Sought: the biaxial strain in the (001) plane at which GaInP2 (P-4m2) has a density of 4.25 g/cm³, within 0.01 g/cm³. Calculated with GFN1-xTB in tblite. Runs are possible only at the following settings: 0, +0.8, +1.6 and +2.4 %.

At +0.8 % the result is 4.22 g/cm³.

The current value is too low. It is known that stretching a crystal usually lowers its density. The next setting is therefore 0 %, giving 4.25 g/cm³. The result is within the tolerance, and the search stops.